Using r2SCAN in the unnamed plane-wave code, we determine at which thickness of a film with (010) faces the minimum direct gap of MgZnO2 (Pmc2_1) comes to 2.212 eV, within 0.020 eV. The runs were limited to 5.6, 11.2, 16.8 and 22.4 Å, and any answer has to be chosen from among these settings.

Run one is made at 16.8 Å. It gives 2.166 eV.

Since the result is too low and a single run gives no direction, the next calculation is at 5.6 Å. The result is 2.503 eV.

The results at 5.6 Å and 16.8 Å bracket the target. A run at 11.2 Å, in between, gives 2.215 eV.

The value is within the tolerance, which completes the search after three runs.